## Reaching a target mean nearest-neighbour distance in Ba4Zr3TiO12 (P4/mmm) by varying the pressure

We want the pressure at which Ba4Zr3TiO12 (P4/mmm) has a mean nearest-neighbour distance of 2.2076 Å. A deviation of up to 0.0020 Å is acceptable. The calculations use rigid-ion Morse in LAMMPS. Runs are available only at 0, 2, 4, 6 and 8 GPa.

First run: at 0 GPa, the result is 2.2246 Å. So far the value is too high. We know that pressure usually brings the atoms closer together. The search therefore moves to 2 GPa. The result is 2.2163 Å. Fitting a straight line to the last two runs gives about 4.1 GPa. So the next run is at 4 GPa. It gives 2.2086 Å. The result is close enough to 2.2076 Å. The search is complete after three runs.